This entry searches 8 crystals that contain antimony for one with a volume per atom of 26.3 Å³, within 0.4 Å³. Each candidate is calculated in turn with PBE in VASP 6.6.1.

Each candidate's mean atomic mass is already available, as listed here.

| candidate | mean atomic mass (u) |
|---|---|
| InAlSb2 (P-4m2) | 96.33 |
| In3SbTe2 (P6mm) | 120.24 |
| BiSb3 (Cu3Au type) | 143.56 |
| CsSi4Sb2 (Fmmm) | 69.82 |
| AlBSb3P2 (Pmm2) | 66.43 |
| GeSb2Te4 (I4/mmm) | 118.08 |
| NiSbH (P6_3/mmc) | 60.49 |
| GaBi2Sb3S (R3m) | 126.43 |

As a guide, earlier results show that crystals that contain antimony with a higher mean atomic mass mostly have a larger volume per atom. Starting with CsSi4Sb2, the calculation gives 28.5 Å³. To bring the value down, a crystal with a lower mean atomic mass is needed. NiSbH, with a mean atomic mass of 60.49 u, gives 12.7 Å³. From a straight line through the last two points, the target corresponds to a mean atomic mass of roughly 68.52 u. Among the remaining crystals, AlBSb3P2 with 66.43 u comes closest. It gives 22.6 Å³. Here the search comes to an end. Going by the rule that guided it and the results in hand, the crystal being sought would have a mean atomic mass between 66.43 u and 69.82 u. None of the candidates still untried falls there. For reference, the closest result was 28.5 Å³, obtained for CsSi4Sb2.